Setting biaxial strain in the (0001) plane so that GaInO3 (P6_3/mmc) has the wanted density

Question: at which biaxial strain in the (0001) plane does the density of GaInO3 (P6_3/mmc) reach 6.61 g/cm³, within 0.01 g/cm³? Answered with PET-MAD-S 1.6 calculations in UPET 0.3.1. The available settings are -1.6, -0.8, 0, +0.8 and +1.6 %, and no runs can be made at other values.

First run at +0.8 %: 6.66 g/cm³.

The last result is too high, and stretching a crystal usually lowers its density. The next run therefore uses +1.6 % and gives 6.61 g/cm³. That is near enough to 6.61 g/cm³, so the search ends after two runs.